Finding the biaxial strain in its plane at which AlI3 (single layer) reaches a chosen electron affinity

Calculations with PBE in GPAW are used to find out which biaxial strain in its plane brings the electron affinity of AlI3 (single layer) to 3.84 eV, to within 0.01 eV. Only a fixed set of settings is available for the runs, namely 0, +1, +2 and +3 %.

At 0 %, the first calculation gives 3.80 eV. Since the first result was too low and it came from the setting at the very end of the range, the search had to move in the only direction left. This led to +2 %, which gave 3.87 eV. A straight line through the last two runs reaches the target at about +1.1 %. The nearest setting available is +1 %, which gives 3.84 eV. This is within the tolerance of the target, so the search ends here.